Using MACE 0.3.16 at the MACE-MPA-0 level, we searched for the strain along [001] under uniaxial stress giving Ni3Ru3P4 (Pmm2) a mean nearest-neighbour distance of 2.2470 Å, within 0.0003 Å. The settings open to us are limited to -1.6, 0, +0.8 and +1.6 %.

The first run, at 0 %, gives 2.2452 Å.
The current value is too low. As stretching a crystal usually moves its atoms apart, +1.6 % is the sensible next step, and it gives 2.2476 Å.
Between 0 % and +1.6 % the target must be crossed, so +0.8 % comes next. It gives 2.2469 Å.
With 2.2469 Å at +0.8 %, the target of 2.2470 Å is met after three runs.